Among 10 crystals that contain caesium, we seek one whose band gap equals 1.382 eV within 0.300 eV, evaluating the candidates one after another with LDA in GPAW 26.7.0. All structures had previously been relaxed with PBEsol, a different method from the one used for the properties. The mean atomic mass is already known for every candidate and is listed in the table below.

| candidate | mean atomic mass (u) |
|---|---|
| Cs2LiBiCl6 (P4/mmm) | 69 |
| CsRbMg2F6 (P4/mmm) | 38 |
| CsKHfF6 (P3m1) | 52 |
| Cs3AgO (P6_3/mmc) | 105 |
| Cs2ScAsSe (P-6m2) | 93 |
| CsVCl3 (P6_3/mmc) | 58 |
| CsAlO2 (Fd-3m) | 48 |
| CsNbCl3 (P6_3/mmc) | 66 |
| Cs2ScAgCl6 (Fm-3m) | 63 |
| Cs2CdSe2O6 (R-3m) | 57 |

For crystals that contain caesium, earlier results indicate that the band gap is mostly smaller where the mean atomic mass is higher, and the search made use of this.

The search starts with Cs2CdSe2O6, for which the band gap is 3.658 eV. To bring the result down, we choose a crystal with a higher mean atomic mass, Cs2LiBiCl6 at 69 u, which gives 1.228 eV. That places it within the tolerance, and the search concludes after two runs.